### Which of the films with (100) faces reaches a chosen surface energy

This section searches 12 films with (100) faces for a surface energy of 1.25 J/m², with a tolerance of 0.08 J/m². We compute the surface energy of one candidate after another with MACE-MPA-0+D3(BJ) in MACE. The following table gives, for every candidate, the mean nearest-neighbour distance known from earlier calculations.

```
candidate	crystal structure	film	mean nearest-neighbour distance (Å)
In5SbAs2P2(100)	I-4m2	6.5 Å	2.5945
KLaTiO4(100)	P4/nmm	7.6 Å	2.0968
Sr2ZrHfO6(100)	I4/m	5.7 Å	2.0961
In2O3(100)	Pbcn	8.0 Å	2.1083
Al2Ru(100)	I4/mmm	9.5 Å	2.5470
Mg5ZnO6(100)	C2/m	6.4 Å	2.1032
YSc2In3N6(100)	C2/m	4.9 Å	2.2517
Ga2InAs2P(100)	Imm2	4.0 Å	2.4099
GaAlP2(100)	Pmn2_1	5.8 Å	2.3185
ZnHg4Te5(100)	I-4m2	9.3 Å	2.7435
YCrO3(100)	Pnma	11.1 Å	2.0254
Sr4Bi2O(100)	I4/mmm	5.1 Å	2.7976
```

The choice of the next candidate follows a trend seen in earlier results for films with (100) faces: a larger mean nearest-neighbour distance mostly comes with a lower surface energy.

We take KLaTiO4(100) first and obtain a surface energy of 1.06 J/m². The value lies below the target. We therefore choose YCrO3(100), with a smaller mean nearest-neighbour distance of 2.0254 Å, and obtain 1.81 J/m². From a linear estimate through the last two points, the target requires a mean nearest-neighbour distance near 2.0787 Å. The nearest remaining candidate is Sr2ZrHfO6(100), at 2.0961 Å, which gives 1.26 J/m². With this crystal the search reaches its goal. It takes three runs in all.